# Matching a target lattice parameter b in W2SnSe2S4 (single layer) by varying the share of S replaced by Te

The task is set for W2SnSe2S4 (single layer). At which share of S replaced by Te does its lattice parameter b come to 20.473 Å, within 0.100 Å? Calculations with PBEsol in VASP 6.6.1 are used to answer this. Only the settings 0, 25, 50, 75 and 100 % are available for runs.

First, 25 % is tried. It gives 18.826 Å. This result is too low. To find the direction, a second run is needed. At 75 %, it gives 19.420 Å. The direction was right, but the step was too short. The next run is made at 100 %. The result is 20.409 Å. This lies within the tolerance of the target. The search is finished after three runs.